Using PBE+D3(BJ) in Quantum ESPRESSO, we determine the number of layers at which CdCl2 (R-3m) attains a minimum direct gap of 3.652 eV, to within 0.020 eV. We compute this quantity only at 1, 2, 3 and 4 layers.

We start at 2 layers and obtain 3.723 eV. Being too high, this result needs a second run to indicate the direction. At 3 layers, we obtain 3.642 eV. This run satisfies the tolerance and completes the search.